The aim here is to find the biaxial strain in the (001) plane at which CaS (rock salt) attains a density of 2.74 g/cm³, to within 0.01 g/cm³. The answer comes from calculations with PBEsol, run in VASP 6.6.1. Calculations are available only at the following settings: -1.5, -0.75, 0, +0.75 and +1.5 %.

The first run, at 0 %, gives 2.67 g/cm³.
It is well established that stretching a crystal usually lowers its density. As the current result was too low, the setting -1.5 % was the sensible next choice, and it returned 2.74 g/cm³.
The result falls within the tolerance, which concludes the search.